I look for a minimum direct gap of 0.75 eV, within 0.09 eV, among 10 crystals that contain carbon. Each candidate is calculated separately with LDA in SIESTA. Structural relaxation was done separately, with r2SCAN.

The table gives the known mean atomic mass of every candidate.

| candidate | structure | mean atomic mass (u) |
|---|---|---|
| Si5SnC6 | C2 | 27.60 |
| ZrSi3C4 | Amm2 | 27.94 |
| HfSiC2 | P6_3mc | 57.65 |
| SiC | P3m1 | 20.05 |
| CaCd2C3N6 | C2/m | 32.08 |
| K2PtC2 | P-3m1 | 59.46 |
| SrCaC2O6 | Pmc2_1 | 24.77 |
| TiSiC2 | P6_3mc | 24.99 |
| ZrSiC2 | P6_3mc | 35.83 |
| HfC | P6_3mc | 95.25 |

I rely on a trend seen in earlier results for crystals that contain carbon: a higher mean atomic mass usually means a smaller minimum direct gap. Starting with CaCd2C3N6: 2.71 eV. That is above the target. Next is K2PtC2, with a higher mean atomic mass of 59.46 u. Result: 1.02 eV. The result is above the target, so the next pick has a higher mean atomic mass. That is HfC, with 95.25 u, and it gives 0.78 eV. That is the crystal sought. I needed three runs to find it.